### Which of the crystals of space group I4/mmm has the wanted Young's modulus?

Question: which of these 10 crystals of space group I4/mmm reaches a Young's modulus of 114.14 GPa, within 6.00 GPa? We answer it with SevenNet-0 in SevenNet, one candidate per run.

Earlier calculations give the mean nearest-neighbour distance of each candidate. The table lists them.

```
candidate,mean nearest-neighbour distance (Å)
Al2NiPt,2.593
CaLaBi,3.263
Ba4TiTa2FeO12,2.151
SrCaBi,3.279
Ni2PdPt,2.628
La2Cu2PbO6,2.144
LiAgO,2.019
CaMg2Sn2S5,2.637
Ag5Au4,2.934
Mg6CdO7,2.103
```

Which candidate comes next? For crystals of space group I4/mmm, earlier results help. A larger mean nearest-neighbour distance there mostly means a lower Young's modulus. The search begins with SrCaBi, which gives 25.33 GPa. The value is below the target. So the next crystal should have a smaller mean nearest-neighbour distance. Ni2PdPt has 2.628 Å, and it gives 159.61 GPa. A straight line through the last two results reaches the target at a mean nearest-neighbour distance of about 2.848 Å. The nearest remaining candidate is Ag5Au4, with 2.934 Å. We get 36.84 GPa. A linear estimate from the last two results gives a mean nearest-neighbour distance of about 2.741 Å. Among the crystals left, CaMg2Sn2S5 is nearest, at 2.637 Å. It gives 48.88 GPa. Result of the search: none. The wanted crystal should have a mean nearest-neighbour distance above 2.628 Å and below 2.637 Å. This follows from the search rule and the results so far. But no candidate we have not yet tried is in that range. The closest we got was 159.61 GPa, for Ni2PdPt.